In this section, 11 films with (10-10) faces were searched for one with an electron affinity of 3.5 eV to within 0.1 eV. The runs were made one after another with PBEsol in GPAW. All structures used here had first been relaxed with PBE. The band gap of each candidate was known from earlier calculations and is listed in the following table.

```
candidate,crystal structure,film,band gap (eV)
Cd3Te2Se(10-10),–,"12 Å, Se at the surface",1.083
ScGa3N4(10-10),–,"11 Å, Sc at the surface",1.389
LiCl(10-10),–,"14 Å, Cl at the surface",5.665
CsTlI2(10-10),P-3m1,4.5 Å,2.767
Ga3AlN4(10-10),–,"11 Å, Al at the surface",1.650
CdTe(10-10),–,"12 Å, Te at the surface",1.194
Zn4TeS3(10-10),–,"13 Å, Te at the surface",0.730
LuF3(10-10),P-3m1,13.4 Å,6.596
AlN(10-10),wurtzite,10.9 Å,2.621
GaAlN2(10-10),R-3m,4.3 Å,0.191
MgTe(10-10),wurtzite,8.0 Å,2.427
```

Earlier results for films with (10-10) faces had shown that those with a larger band gap mostly had a smaller electron affinity, and this guided the choice.

The first candidate was CsTlI2(10-10), whose electron affinity came out at 2.7 eV.

As the value was below the target, Cd3Te2Se(10-10) was calculated next, having a smaller band gap, 1.083 eV. It gave 4.6 eV.

By a linear estimate through the last two results, the target lay at a band gap of about 2.058 eV. Of those not yet calculated, MgTe(10-10), at 2.427 eV, came closest. It gave 3.5 eV.

This result met the target of 3.5 eV within the tolerance, so the crystal sought had been identified after three runs.